# Screening crystals that contain oxygen for a given electronic permittivity

We search 12 crystals that contain oxygen for an electronic permittivity of 4.049, within 0.100, calculating one candidate after another with PBEsol as implemented in VASP 6.6.1.

The minimum direct gap of every candidate is already known from earlier calculations. The table below collects these values.

| candidate | structure | minimum direct gap (eV) |
|---|---|---|
| SrLaTiAlO6 | F-43m | 2.86 |
| Sr2HfSnO6 | P4/m | 3.95 |
| CO2 | P3_121 | 6.27 |
| Zn2GaIn3O8 | R-3m | 1.41 |
| ZrHfSi2O8 | I-4m2 | 5.17 |
| Sr2TaBiO6 | Pmm2 | 2.13 |
| NbAlPb2O6 | Fm-3m | 2.61 |
| Mg2SiO4 | spinel | 4.93 |
| SiGeSn2O8 | P2/m | 1.43 |
| TiSnPb2O6 | Amm2 | 2.20 |
| KTi2BiO6 | I-42m | 2.11 |
| ScNbPb2O6 | Amm2 | 2.66 |

The choice is guided by earlier results for crystals that contain oxygen: those whose minimum direct gap is larger mostly have an electronic permittivity that is lower. We begin with SiGeSn2O8, whose electronic permittivity comes out as 4.334. The last result is too high, which points to a crystal with a larger minimum direct gap. For KTi2BiO6, with 2.11 eV, we get 8.051. This moves away from the target despite the rule of thumb, a reminder that the minimum direct gap is only a rough guide. We continue with KTi2BiO6 set aside. With the result above the target, we try CO2, whose minimum direct gap of 6.27 eV is larger. Its result is 3.485. Too low, so a smaller minimum direct gap is called for. The next choice is ZrHfSi2O8, at 5.17 eV, and it yields 4.077. So this crystal is the one sought, found in four runs.